The thickness of a film with (11-20) faces at which the density of states near the Fermi level of TaNbN2 (P-6m2) reaches 0.37 states/eV per atom, within 0.02 states/eV per atom, is determined from calculations with PBE in Quantum ESPRESSO 7.5. The set of settings for which runs are possible is limited to 4.5, 6, 7.4 and 8.9 Å.

At 7.4 Å, a value of 0.46 states/eV per atom is obtained.

The result exceeds the target. The direction of change cannot be inferred from one run alone, so a second run is made at 4.5 Å. It gives 0.71 states/eV per atom.

The direction of the last step proved wrong. A calculation at 8.9 Å, on the other side, gives 0.36 states/eV per atom.

This result meets the target within the tolerance. The search was accordingly concluded, three runs having been made in all.